Problem: which of the 12 crystals that contain fluorine has a density of 1.94 g/cm³, to within 0.20 g/cm³? The density is calculated with r2SCAN+rVV10 in the unnamed code, one candidate at a time.

For every candidate the mean atomic mass is known in advance:

| candidate | structure | mean atomic mass (u) |
|---|---|---|
| InF | rock salt | 66.9 |
| PH20C20S12O4F6 | P-1 | 13.6 |
| NaLi3F4 | Pm-3m | 15.0 |
| CsLiCoF4 | P4/mmm | 39.3 |
| Y2Cl3F3 | P-6m2 | 42.6 |
| CsLiCdF4 | P4/mmm | 46.9 |
| SrZnF4 | Cmc2_1 | 38.2 |
| TiCoF6 | Fm-3m | 27.6 |
| Ta2PdP3F3 | Cm | 68.7 |
| HfGaP2F | P-6m2 | 65.8 |
| GeSnPb2F8 | P4mm | 63.1 |
| In2FeF4 | I4/mmm | 51.6 |

Earlier results for crystals that contain fluorine show that those with a higher mean atomic mass mostly have a higher density. This guides the choice. The calculation for SrZnF4, taken first, gives 4.72 g/cm³. The value is too high. Moving to a lower mean atomic mass, PH20C20S12O4F6 (13.6 u) gives 1.94 g/cm³. This is the crystal we were looking for, so the search ends here.